For CoNiPd2Ge4 (Pm), the biaxial strain in the (001) plane yielding a mean nearest-neighbour distance of 2.417 Å to within 0.001 Å is sought. PBE calculations with CP2K are used for this purpose. Only the settings -1.5, -1, -0.5 and 0 % were accessible to the calculations.

The first run, at 0 %, gives 2.420 Å.

The current value was too high. Given that stretching a crystal usually moves its atoms apart, a run at -0.5 % was carried out, and 2.417 Å was found. The result falls within the tolerance, and the search was terminated at this point.